# Finding the pressure at which Rb2TaNbO6 (Pmm2) reaches a target effective electron mass

Finding the pressure at which the effective electron mass of Rb2TaNbO6 (Pmm2) is 0.476 mₑ, within 0.008 mₑ, took several r2SCAN calculations in Quantum ESPRESSO, which I describe below. I should add that I can only run the calculations at 0, 5, 10 and 20 GPa and at nothing in between.

The first run, at 0 GPa, gave 0.552 mₑ.

Since the starting run sat at the extreme end of the range and its result was already too high, the search could only move the other way. I tried 10 GPa next and got 0.427 mₑ.

On a straight line through the previous two points the target falls at about 6.1 GPa. Taking the nearest setting, 5 GPa, gave 0.474 mₑ.

Since this lies within the tolerance, the search was complete after three runs.